The target is a c-axis lattice thermal conductivity at 300 K of 39.2 W/(m K) for Al2O3 (R-3c), within 0.5 W/(m K). The setting to vary is the strain along [1-100] under uniaxial stress. Each run uses r2SCAN in the unnamed plane-wave code. We can run the calculation at -1.5, 0, +1.5 and +3 %, and at no other setting.

First run: at +1.5 %, the value is 33.8 W/(m K). Too low. A single run cannot show the direction. The next run is at -1.5 %. It yields 39.5 W/(m K). That lies within the tolerance. The search took two runs.